### Which of the crystals of three elements has the wanted band gap

Among 10 crystals of three elements, we look for a band gap of 2.75 eV within 0.20 eV. Candidates are run one after another, with BLYP in VASP. All crystal structures had been relaxed with PBEsol before these calculations. The table lists the known mean atomic mass of every candidate.

```
candidate                 mean atomic mass (u)
Cs2SiF6 (Fm-3m)                           45.3
NiPdGe2 (Pmc2_1)                          77.6
BaSrO2 (R-3m)                             64.2
KNbO3 (cubic perovskite)                  36.0
Y3AlO6 (R3)                               39.0
TiC3O8 (C2)                               17.7
Ti2AlRu (P4/mmm)                          55.9
Mn2Fe3Co3 (Pmma)                          56.8
SiSn3O8 (P2/m)                            42.7
CoPdSn2 (P-3m1)                          100.7
```

Among crystals of three elements, mean atomic mass and band gap mostly move in opposite directions: a higher mean atomic mass tends to mean a smaller band gap. This guides our choice. The first candidate is Ti2AlRu. Its band gap comes out as 0.00 eV. Below target. KNbO3 has a lower mean atomic mass, 36.0 u, and gives 1.59 eV. From the last two results, a straight line gives about 21.5 u for the mean atomic mass. We take TiC3O8 (17.7 u) and get 2.57 eV. This crystal fits, and the search is done after three runs.